The search determines the biaxial strain in the (001) plane at which the volume per atom of LaAlO3 (cubic perovskite) reaches 10.966 Å³ to within 0.030 Å³, using PBEsol calculations in ABINIT. Results are available solely for -2, -1, 0, +1 and +2 %.

The first run, at 0 %, gives 10.697 Å³. The result is too low, and because stretching a crystal usually gives it more volume, the correction points toward +1 %. The run there gives 10.836 Å³. A straight line through the last two runs reaches the target at about +1.9 %, and the nearest available setting, +2 %, gives 10.979 Å³. As this lies within the tolerance, no further runs are needed. The search took three runs.